A search among crystals that contain nickel for a given Debye temperature

Which of 9 crystals that contain nickel has a Debye temperature of 481 K, to within 9 K? To answer this, candidates are calculated one after another with PBEsol, using the unnamed code.

For all candidates the mean atomic mass is available in advance. The values are as follows.

| candidate | structure | mean atomic mass (u) |
|---|---|---|
| Al5Ni | C2/m | 32 |
| NiPtGe | P4/nmm | 109 |
| NbAl5Ni4 | P4/mmm | 46 |
| Ni3Sn2Te2 | R-3m | 96 |
| InNi3 | I4/mmm | 73 |
| Al4Ni3Pt | Cmmm | 60 |
| Al3NiCuRh | Amm2 | 51 |
| Al4NiIr2Ru | Pmmm | 82 |
| Ni3Pt | Cu3Au type | 93 |

Earlier results for crystals that contain nickel show that those with a higher mean atomic mass mostly have a lower Debye temperature, and this guides the choice of candidates.

The search started from Al4Ni3Pt, for which the calculated Debye temperature is 427 K. The last result is too low, so a crystal with a lower mean atomic mass was taken next: Al3NiCuRh, with a mean atomic mass of 51 u. It gave 421 K. Against expectation, the value for Al3NiCuRh lies further from the target, so the mean atomic mass cannot account for everything. The search is continued nonetheless. Because the result is too low, a candidate with a lower mean atomic mass followed, namely Al5Ni with 32 u. The calculated value is 479 K. As this agrees with the target of 481 K, the crystal in question is the one sought, found after three runs.